## Search over strain along [001] under uniaxial stress for a specified density of Zr2HfTiO8 (P-42m)

For Zr2HfTiO8 (P-42m), the strain along [001] under uniaxial stress is sought at which the density equals 6.918 g/cm³ to within 0.009 g/cm³. The density is calculated with PBEsol using Quantum ESPRESSO. The accessible settings are limited to -1.5, 0, +1.5 and +3 %, and the answer is therefore confined to these values.

At 0 %, the result was 6.939 g/cm³. Given that stretching a crystal usually lowers its density, a value that is too high indicates on which side the next setting should lie. Accordingly, +1.5 % was chosen and gave 6.893 g/cm³. The target of 6.918 g/cm³ is bracketed by the results for 0 % and +1.5 %, which are neighbours among the available settings. Both miss the tolerance, so no setting is accepted. The result for 0 % is the closest, at 6.939 g/cm³. By linear interpolation the target would be reached at about +0.7 %.